# Finding a crystal with a required formation energy among crystals that contain samarium

Our question is which of 13 crystals that contain samarium has a formation energy equal to -2.377 eV/atom, within a tolerance of 0.100 eV/atom. We answer it by calculating one candidate at a time, with PBE+U in VASP 6.6.1.

We already know the mean atomic mass of all candidates. It is listed below.

\begin{tabular}{lrr}
\hline
candidate & structure & mean atomic mass (u) \\
\hline
Sm5Eu4Ga4 & I4/m & 126.04 \\
Sm2NiPtO6 & P2\_1/c & 65.05 \\
SmVPb2O6 & C2/c & 71.17 \\
Sm4Co2NiO10 & I4/mmm & 55.18 \\
PrSm2NiO6 & Cmc2\_1 & 59.63 \\
SmGd2Fe6Ni3 & R-3m & 81.33 \\
Sm2MnNiO6 & P2\_1/c & 51.03 \\
SrSmNiO4 & Cmcm & 51.52 \\
Sm2MnCoO6 & P2\_1/c & 51.06 \\
LiSmCrO4 & C2 & 39.04 \\
SmGd2Ge2Pb3 & Cmcm & 153.96 \\
Ba2SmFe3O7 & Fmm2 & 54.20 \\
Sm3CrNiO8 & P-1 & 53.06 \\
\hline
\end{tabular}

Earlier results for crystals that contain samarium show that those with a higher mean atomic mass mostly have a higher formation energy. We use this trend to guide our choice.

A first calculation is made for Sm2NiPtO6. The result is -2.538 eV/atom.

The result falls short of the target. Following the rule of thumb, we move to a higher mean atomic mass and calculate SmVPb2O6, whose mean atomic mass is 71.17 u. The result is -2.349 eV/atom.

The value of -2.349 eV/atom for SmVPb2O6 lies within the tolerance, so no further candidates need to be calculated. The search took two runs.